The band gap of crystals that contain beryllium: finding a suitable crystal

Our task is to find, among 16 crystals that contain beryllium, a crystal whose band gap equals 0.92 eV within 0.10 eV. Calculations with WC in GPAW are carried out for one candidate at a time. Earlier calculations provide the mean nearest-neighbour distance for every candidate. These values are collected below.

| candidate | structure | mean nearest-neighbour distance (Å) |
|---|---|---|
| BeO | P4_2/mnm | 1.627 |
| Be3HgSe2S2 | P3m1 | 2.183 |
| BeCd2HgTe4 | Pmm2 | 2.625 |
| BaBeTe2 | R-3m | 2.962 |
| CaBe2Ge2 | P4/nmm | 2.477 |
| MgBeC | half-Heusler | 2.131 |
| NaBe2Ge2 | P4/nmm | 2.468 |
| BeSnSeS | P3m1 | 2.366 |
| BeTe | NiAs type | 2.661 |
| Be2GeSnAs4 | I-4 | 2.319 |
| LiBe2Ge2 | P4/nmm | 2.394 |
| BeTe | wurtzite | 2.428 |
| Be2C | antifluorite | 1.877 |
| BeCdSi2As4 | I-4 | 2.347 |
| Be3CdSe3S | R3m | 2.239 |
| ZnBeSe2 | R3m | 2.280 |

For crystals that contain beryllium, earlier results indicate that the band gap is mostly smaller where the mean nearest-neighbour distance is larger. The choice of candidate is guided accordingly. We begin with LiBe2Ge2, for which the calculation gives 0.00 eV. The result falls short of the target. We therefore turn to Be3CdSe3S, whose mean nearest-neighbour distance is smaller at 2.239 Å, and obtain 2.53 eV. Joining the last two results by a straight line, we expect the target at a mean nearest-neighbour distance of roughly 2.338 Å. Among the candidates left, BeCdSi2As4 (2.347 Å) is nearest, and its result is 1.03 eV. The last two results suggest, on a straight line, a mean nearest-neighbour distance of about 2.355 Å. We therefore calculate BeSnSeS, whose mean nearest-neighbour distance of 2.366 Å is the closest remaining, and obtain 0.94 eV. This crystal is therefore the one sought, and the search ends here.